The question is at which strain along [100] under uniaxial stress the volume per atom of La3NbO7 (Cmcm) comes to 14.267 Å³, within 0.005 Å³. It was answered by calculations with LDA using VASP. No settings other than -2.4, -1.2, 0, +1.2 and +2.4 % can be used in the calculations.

The search was begun at +2.4 %, where 14.315 Å³ was obtained. Because stretching a crystal usually gives it more volume, a value that is too high indicates on which side the next setting should lie. Accordingly, 0 % was tried, with a result of 14.264 Å³.

The target of 14.267 Å³ was thus met within the tolerance, and no further runs were made. Interpolation between the runs places exactly 14.267 Å³ at about +0.14 %.